The density of Cu3Ag3Sn2 (R3m) should come to 9.76 g/cm³, give or take 0.02 g/cm³. We vary the pressure and compute the density with r2SCAN in VASP. The search is limited to 0, 1.5, 3, 4.5 and 6 GPa. Runs at other settings are not possible.

First run: 6 GPa, giving 9.93 g/cm³.

The current value is too high, and pressure raises the density. We therefore try 4.5 GPa and get 9.81 g/cm³.

The last step went the right way but not far enough. The next run, at 3 GPa, gives 9.69 g/cm³.

We found no setting within the tolerance. The target of 9.76 g/cm³ lies between the values for 3 GPa and 4.5 GPa. Of these, 4.5 GPa is closer, at 9.81 g/cm³. Interpolating between the two gives roughly 3.9 GPa.